The goal is the biaxial strain in its plane at which GeSe (single layer) has an ionisation energy of 4.669 eV, to within 0.030 eV. Runs use PBE in VASP 6.6.1. Settings available for runs: -2, -1, 0, +1 and +2 %. Intermediate values are not covered.

Starting at 0 %, the result is 4.533 eV. This falls short of the target. A run at +2 % is needed to see which way to go, and it yields 4.809 eV.

The last two runs, joined by a straight line, point to about +1.0 %. The closest setting we can use is +1 %, giving 4.674 eV. The search ends at +1 % with 4.674 eV, matching 4.669 eV, after three runs.